Finding the strain along [010] under uniaxial stress that gives TaW2Mo (P2/m) its wanted volume per atom

The task: find the strain along [010] under uniaxial stress that gives TaW2Mo (P2/m) a volume per atom of 16.56 Å³, within 0.01 Å³. We use SevenNet-0 in SevenNet. Only the settings -2, -1, 0, +1 and +2 % are available for a run, and the search stays within them.

Starting at 0 %, we find 16.61 Å³.

At this point the value is too high. The next run uses -1 %, because stretching a crystal usually gives it more volume, and it gives 16.58 Å³.

A linear estimate from the last two runs puts the target near -1.7 %. We run the nearest available setting, -2 %, and obtain 16.55 Å³.

The result falls within the tolerance, which completes the search.